To pin down the pressure at which Mo4Te2SeS5 (P3m1) had a lattice parameter a of 3.217 Å, within 0.002 Å, a series of PBE+D3(BJ) runs was made in GPAW 26.7.0. Only a fixed set of settings was available for the simulations: 0, 1, 2, 3 and 4 GPa.

At 0 GPa, the starting point, the result was 3.248 Å.

The value so far was too high. Since pressure usually shortens the lattice parameters, the next run used 1 GPa, which gave 3.237 Å.

The last two runs, joined by a straight line, pointed to roughly 2.8 GPa. At 3 GPa, the closest setting on offer, the result was 3.216 Å.

With that, the target of 3.217 Å was met, and the search stopped.

For reference, the runs appear below in the sequence in which they were performed.

```
pressure (GPa),a (Å)
0,3.248
1,3.237
3,3.216
```